Among 10 films that contain tungsten, I looked for one with a work function of 4.80 eV to within 0.02 eV, running r2SCAN in GPAW on one candidate after the other. For each candidate, the mean nearest-neighbour distance from earlier calculations is as follows.

| candidate | crystal structure | film | mean nearest-neighbour distance (Å) |
|---|---|---|---|
| ReW3(010) | Immm | 6.6 Å | 2.6681 |
| WSi2(0001) | P6_222 | 8.8 Å | 2.4880 |
| VWSi2Ge2(110) | P4/mmm | 6.8 Å | 2.5312 |
| WMo(010) | Cmme | 6.7 Å | 2.6759 |
| W2MoSi6(001) | C222 | 13.2 Å | 2.4997 |
| WMoSi4(100) | Cmmm | 9.0 Å | 2.5305 |
| WMo2(0001) | CdI2 type | 10.9 Å | 2.5963 |
| W2Si3Ge(010) | Amm2 | 6.9 Å | 2.5205 |
| NbW(010) | Cmmm | 6.8 Å | 2.7466 |
| WMoSi3Ge(010) | Amm2 | 9.1 Å | 2.5318 |

In earlier results for films that contain tungsten, the mean nearest-neighbour distance and the work function mostly rise together. A larger mean nearest-neighbour distance therefore points to a larger work function, and that guides the choice. I started with W2MoSi6(001) and got a work function of 4.20 eV. Too low. The next candidate is WMo(010), whose mean nearest-neighbour distance is larger at 2.6759 Å, and it gives 4.81 eV. That result is within the tolerance of the target, so this is the crystal the search was after.